**Exercise: tuning the band gap of SbP (single layer) through the biaxial strain in its plane**

Problem: at which biaxial strain in its plane does the band gap of SbP (single layer) reach 0.51 eV, within 0.01 eV? We answer this with calculations using r2SCAN+D3(BJ) in GPAW. The crystal structures were relaxed beforehand with PBE. Only the settings 0, +1.5, +3 and +4.5 % are available for the calculations.

A first calculation at +4.5 % yields 0.40 eV.
A first result below the target at the outermost setting leaves only one direction open. The search therefore turns to +3 % and finds 0.51 eV.
That is close enough to 0.51 eV. No further run is needed.